Calculations at the LDA level in FLEUR MaX-R8.1 are used here to find at which pressure the Fermi velocity of Fe2SeS (P-6m2) equals 2.648 ×10⁵ m/s, within 0.010 ×10⁵ m/s. The crystal structures used here had been relaxed beforehand with PBEsol. We can run the calculations at 0, 2, 4 and 6 GPa, and at no other settings.

The search begins at 2 GPa, which gives 2.589 ×10⁵ m/s.

As the value is below the target and the direction is not yet known, a run at 4 GPa follows. The result is 2.655 ×10⁵ m/s. With this result inside the tolerance, no further runs are needed.